## Zn4CoCuHg4 (Cmm2): finding the strain along [100] under uniaxial stress that gives the wanted volume per atom

Goal: a volume per atom of 20.619 Å³ for Zn4CoCuHg4 (Cmm2), within 0.010 Å³, by adjusting the strain along [100] under uniaxial stress. Calculations: PBE, the unnamed code. Runs are possible at -3.6, -2.4, -1.2 and 0 % and at no other settings.

Starting at 0 %, I get 20.704 Å³. The result so far is too high. Since stretching a crystal usually gives it more volume, I moved to -2.4 %, which gives 20.549 Å³. Drawing a straight line through the last two results puts the target near -1.3 %. So next is -1.2 %, giving 20.625 Å³. That is within the tolerance, so the search ends here.